## Share of Cl replaced by Br needed for a given Poisson's ratio in ZrHfCl8 (P2)

At which share of Cl replaced by Br does the Poisson's ratio of ZrHfCl8 (P2) reach 0.265, within 0.002? Calculations with MACE-MPA-0+D3(BJ) in MACE 0.3.16 answer this. Calculations can be done for 0, 25, 50, 75 and 100 % and for no other setting.

The search begins with a run at 100 %, which gives 0.239. The first run sat at the edge of the available settings. Its value came out too low. All remaining candidates lie on one side, and 50 % is next. It yields 0.254.

Drawing a straight line through the last two results gives about 13 %. The nearest setting we can use is 25 %. There the value is 0.265. This is within the tolerance of the target, 0.265. The search ends here, after three runs.